For MgF2 (rutile), the biaxial strain in the (001) plane is varied until the volume per atom lies within 0.020 Å³ of 10.585 Å³. The volume per atom at each setting is calculated with PBEsol in GPAW. Runs are available only at -3, -2, -1 and 0 %.

The first run, at -1 %, gives 10.851 Å³. The result so far is too high. Since stretching a crystal usually gives it more volume, the next run uses -2 %, which gives 10.709 Å³. A linear estimate from the last two runs puts the target near -2.9 %. The closest setting available is -3 %, and it yields 10.572 Å³. This is within the tolerance, and the search ends.